**Searching crystals of four elements for a target density**

Among 14 crystals of four elements, you look for a density of 12.4 g/cm³, with a tolerance of 0.3 g/cm³. The calculations run one by one in VASP 6.6.1 with PBEsol. Here is the known mean atomic mass of each candidate.

| candidate | mean atomic mass (u) |
|---|---|
| GaInAsP (R3m) | 72.61 |
| TiNb2CN2 (Amm2) | 45.62 |
| TiVMo2N4 (P3m1) | 43.34 |
| NaTi2AsC (P4mm) | 41.13 |
| MnFePdPt (Cmmm) | 103.07 |
| Mg5ZnSeS5 (P2) | 35.51 |
| Mg2ZnCdS4 (P4mm) | 44.33 |
| Ca2MgCuPd (Imm2) | 54.89 |
| AlGa2In2Sb5 (R3m) | 100.49 |
| Ba2TaAlO6 (Fm-3m) | 57.86 |
| Y2MgGeO6 (P4/mmm) | 37.07 |
| Hf2FeNiO6 (R3) | 56.75 |
| Nd2HgSiO6 (P4/mmm) | 61.31 |
| NbW2MoC4 (Cmm2) | 75.57 |

Earlier results for crystals of four elements show that a higher mean atomic mass mostly goes with a higher density. We use this to choose the next candidate. The search begins with Mg2ZnCdS4. The calculation yields a density of 4.2 g/cm³. Too low, so you choose MnFePdPt, whose mean atomic mass is higher at 103.07 u. The calculation gives 12.4 g/cm³. MnFePdPt yields 12.4 g/cm³ and meets the target. This takes two runs in total.